**The Debye temperature of crystals of space group Pm: looking for a target value**

The question in this section is which of 10 crystals of space group Pm has a Debye temperature of 328 K, to within 5 K. The Debye temperature was calculated one candidate at a time with PET-OMat-S in UPET. The following table shows the volume per atom of each candidate, which was obtained in earlier calculations.

```
candidate      volume per atom (Å³)
Nb2Mo2Se3S3                    18.8
Nb3Ru3Si2GeSn                  17.4
TiNiW2Ge8                      16.3
Ni2Cu3Ag                       12.4
Fe3Co3Ni5Pt                    11.5
Ni7PtSi3Ge                     11.8
Al4SeS3                        24.5
Ta2WCN2                        11.5
NiPt4Mo2Si5                    14.9
Fe2Ni3Pd3                      12.9
```

The choice of candidates was guided by earlier results for crystals of space group Pm, in which a larger volume per atom is mostly accompanied by a lower Debye temperature.

The calculation for NiPt4Mo2Si5, the first candidate, gives 346 K. Since the result is too high, I moved to TiNiW2Ge8, whose volume per atom is larger at 16.3 Å³, and this gives 357 K. TiNiW2Ge8 gives a result further from the target, which goes against the rule of thumb and shows that the volume per atom is not all that counts. The search continues below. Since the result is too high, I moved to Nb2Mo2Se3S3, whose volume per atom is larger at 18.8 Å³, and this gives 327 K. Since this is within the tolerance, the search ended here with the crystal that was being looked for, having needed three runs.